Finding the biaxial strain in the (11-20) plane that gives Zr3PtS8 (R-3m) a wanted density

Calculations with PBE in VASP 6.6.1 are used to determine the biaxial strain in the (11-20) plane at which the density of Zr3PtS8 (R-3m) comes to 4.442 g/cm³, within a tolerance of 0.010 g/cm³. The calculations, however, can only be carried out at -3, -2, -1 and 0 %, and at no other settings.

Starting at -2 %, we obtain 4.542 g/cm³. The result up to this point is too high. It is known that stretching a crystal usually lowers its density, so the setting has to be shifted accordingly, and with -1 % the calculation gives 4.477 g/cm³.

A linear estimate from the last two runs places the target at roughly -0.5 %, so the next run is at the nearest available setting, 0 %. It gives 4.411 g/cm³. The search ends without a suitable setting. The results for the neighbouring settings -1 % and 0 % lie on either side of the target of 4.442 g/cm³, but neither falls within the tolerance. The closer of the two is 0 %, with 4.411 g/cm³, and a straight line between the two results would reach the target at about -0.5 %.

The runs described above are gathered in the table that follows, arranged in the order in which they were performed.

```
strain (%)  density (g/cm³)
-2                    4.542
-1                    4.477
0                     4.411
```